Using PBEsol in VASP 6.6.1, I searched for the strain along [001] under uniaxial stress at which Al4SbAs2P (Pm) has a maximum zone-centre phonon frequency without LO shift of 399.4 cm⁻¹, within 0.5 cm⁻¹. Runs were only possible at -0.75, 0, +0.75 and +1.5 %, so the answer is limited to those points.

At 0 %, the first calculation comes out at 402.2 cm⁻¹. That is too high, and one run doesn't show which way to go, so the second run is at -0.75 %. It gives 405.3 cm⁻¹. The last two results, joined by a straight line, hit the target at roughly +0.68 %. So next is +0.75 %, giving 399.3 cm⁻¹. Close enough: the result is within tolerance, and three runs were needed in total.